The question is which of 8 crystals of space group P4/mmm reaches a shear modulus of 132.63 GPa to within 3.00 GPa. Candidates are calculated one after another with HSE06 in the unnamed code.

The candidates and their mean nearest-neighbour distance, as obtained in earlier calculations, are set out below.

```
candidate  mean nearest-neighbour distance (Å)
Al4GaIr5                                2.5892
NbAl5Co4                                2.4752
Nb5WMo4                                 2.7731
TiAlPt2                                 2.6668
In2Co                                   2.6493
InAuPd2                                 2.8359
TiAl5Co                                 2.5071
NbAl5Ni4                                2.5128
```

Within crystals of space group P4/mmm, the mean nearest-neighbour distance and the shear modulus have so far tended to move in opposite directions, those with a larger mean nearest-neighbour distance mostly having a lower shear modulus. This informs the selection.

1. The calculation of TiAl5Co, as first candidate, yields 80.05 GPa.
2. Too low. Moving to a smaller mean nearest-neighbour distance, the search takes NbAl5Co4, whose mean nearest-neighbour distance is 2.4752 Å, and obtains 133.65 GPa.

The value 133.65 GPa for NbAl5Co4 satisfies the target of 132.63 GPa, which ends the search after two runs.